Calculations with PBE in GPAW 26.7.0 are used to find the thickness of a film with (100) faces at which the minimum direct gap of Al2AsP (P-4m2) comes to 1.26 eV, within 0.03 eV. The available runs cover 6, 9.9, 13.9 and 17.9 Å and nothing in between.

We start at 6 Å and obtain 0.55 eV. The search began at one boundary of the settings, where the value proved too low. Moving to the only side left, it tries 9.9 Å and finds 1.17 eV. The last step was in the right direction but too small. Pushing on to 13.9 Å gives 1.25 eV. With the target reached within the tolerance, no further runs are needed. In total the search took three runs.